Aim of these runs: find the pressure at which the lattice parameter a of Ge5Sn (Cm) comes to 15.41 Å within 0.01 Å. Method: GFN1-xTB, program: tblite. My calculations are restricted to 0, 0.5, 1, 1.5 and 2 GPa, so the answer has to come from those runs.

Starting point: 0 GPa, giving 15.45 Å. Pressure usually shortens the lattice parameters. With the current value too high, that points me to 1 GPa, and the run there gives 15.38 Å. From a straight line through the last two runs the target should lie at about 0.57 GPa. At 0.5 GPa, the closest I can use, I get 15.41 Å. Close enough to 15.41 Å. I stop the search after three runs.